There are 10 crystals of space group I-42d that contain nitrogen to choose from. The aim is a mean nearest-neighbour distance of 1.8942 Å, within 0.0090 Å. Candidates are calculated one after the other with LDA in GPAW. We know the mean atomic mass of each candidate in advance. The table shows these values.

| candidate | mean atomic mass (u) |
|---|---|
| YGaN2 | 46.66 |
| CuSbN2 | 53.33 |
| CuBiN2 | 75.13 |
| CuAsN2 | 41.62 |
| NaSbN2 | 43.19 |
| InAlN2 | 42.45 |
| CuPN2 | 30.63 |
| NaPN2 | 20.49 |
| MgSiN2 | 20.10 |
| GaAlN2 | 31.18 |

We use a rule from earlier results for crystals of space group I-42d that contain nitrogen. In these crystals, the mean nearest-neighbour distance mostly rises with the mean atomic mass. So a higher mean atomic mass points to a larger mean nearest-neighbour distance. The first crystal tried is CuSbN2. The result is 2.0150 Å. The value is too high. We therefore choose a crystal with a lower mean atomic mass. That crystal is GaAlN2, with 31.18 u. It gives 1.8993 Å. The value meets the target of 1.8942 Å. The search ends with this crystal.